The aim is to find which of 10 crystals of three elements has a maximum zone-centre phonon frequency without LO shift of 560.0 cm⁻¹, to within 20.0 cm⁻¹. The maximum zone-centre phonon frequency without LO shift is calculated for one candidate at a time with PET-MAD-S 1.6 in UPET.

Each candidate's mean atomic mass is available beforehand and is given in the table.

| candidate | mean atomic mass (u) |
|---|---|
| Hg2TeSe (P3m1) | 151.94 |
| SiSn2C (P-4m2) | 69.38 |
| ZrNb3N4 (C2/m) | 53.25 |
| Ca4GaSb (R-3m) | 58.63 |
| TiTaCu6 (Pmm2) | 76.26 |
| Li2CuN (P3m1) | 22.86 |
| LaSeBr (Pnma) | 99.26 |
| AlInAs2 (R3m) | 72.91 |
| AlCd2Ag (F-43m) | 89.92 |
| WMo3N4 (P6_3mc) | 65.96 |

Candidates are picked using a trend seen in earlier results for crystals of three elements, where a higher mean atomic mass mostly goes with a lower maximum zone-centre phonon frequency without LO shift.

First, TiTaCu6 is calculated: 266.0 cm⁻¹. Since this lies below the target, the next candidate is Li2CuN, with a lower mean atomic mass of 22.86 u. It gives 725.7 cm⁻¹. On a linear estimate, the target corresponds to a mean atomic mass near 42.11 u. Among the remaining crystals ZrNb3N4 is closest, at 53.25 u, and its result is 561.2 cm⁻¹. With this result the crystal sought has been found, and the search ends.